For SiS2 (Ibam), the minimum direct gap depends on biaxial strain in the plane normal to [001]. Which value gives 3.68 eV, within 0.01 eV? r2SCAN calculations in the unnamed plane-wave code decide. We may pick from -0.89, -0.55, 0, +0.47, +1.08, +1.59, +2.39, +3.28 and +3.54 %. No other setting can be run.

We start at 0 %. The result is 3.61 eV. Below target. To learn which way to move, a second run is made at -0.89 %. It gives 3.58 eV. By a straight line through the last two points, the target lies at about +2.08 %. The run at +2.39 %, the nearest setting, gives 3.68 eV. Close enough. The target of 3.68 eV is reached, and the search ends after three runs.